Our task is to find the strain along [100] under uniaxial stress at which ZrHfO4 (Pmmn) has a transverse strain of -0.33 %, within 0.03 %. Calculations with PET-OMat-S+D3(BJ), run in UPET, will answer it. Only the settings -1, -0.5, +0.5 and +1 % are open to calculation, and no values in between can be tried.

Our first calculation is made at -0.5 %. It gives 0.16 %.

So far the value is too high. Physics gives a clear hint here: a crystal that is stretched in one direction usually shrinks across it. Following that hint, we move to +1 % and obtain -0.33 %. This meets the tolerance, and no further runs are needed.